Exercise: which of 12 crystals of the NiAs type has a longitudinal speed of sound of 5.970 km/s, within 0.100 km/s? The longitudinal speed of sound is calculated with PBE in CP2K, one candidate at a time. For each candidate, the mean atomic mass is given:

| candidate | mean atomic mass (u) |
|---|---|
| TaN | 97 |
| HfN | 96 |
| PbS | 120 |
| InP | 73 |
| YN | 51 |
| SiC | 20 |
| PtSi | 112 |
| NbAs | 84 |
| ZrN | 53 |
| HfC | 95 |
| SiGe | 50 |
| MoN | 55 |

Use the trend found earlier for crystals of the NiAs type: a higher mean atomic mass mostly means a lower longitudinal speed of sound.

Candidate 1 is ZrN, which gives 7.829 km/s. Since the value is too high, NbAs follows, its mean atomic mass being higher at 84 u. It yields 5.942 km/s. This crystal meets the tolerance and ends the search.